# Which of the crystals of space group I4mm that contain molybdenum has the wanted Young's modulus

We have 12 crystals of space group I4mm that contain molybdenum and want one whose Young's modulus is 121.82 GPa, plus or minus 10.00 GPa. One candidate at a time, we calculate it with MACE-MPA-0 in MACE 0.3.16.

The table below lists the formation energy for every candidate, taken from earlier calculations.

| candidate | formation energy (eV/atom) |
|---|---|
| CoNi2Mo2 | 0.06 |
| TaNbMoC3 | -0.38 |
| ZrTiMoN3 | -1.25 |
| ZrHfMoN3 | -1.29 |
| MoSiGe | -0.30 |
| HfMoGe | -0.30 |
| CoNiMo | 0.08 |
| Au3Pt3WMo | 0.26 |
| Au6Pt6WMo3 | 0.22 |
| NiMoGe | -0.01 |
| TaW2MoSi6Ge2 | -0.30 |
| TaMo3Si4Ge4 | -0.30 |

We can lean on what is known for crystals of space group I4mm that contain molybdenum. There, those with a higher formation energy have mostly shown a lower Young's modulus, and this guides the choice.

First we calculate TaW2MoSi6Ge2. The result is 400.46 GPa. The result is above the target, so we pick a crystal with a higher formation energy, namely Au3Pt3WMo at 0.26 eV/atom, and get 126.51 GPa. This result falls within the tolerance, which makes this crystal the one being looked for.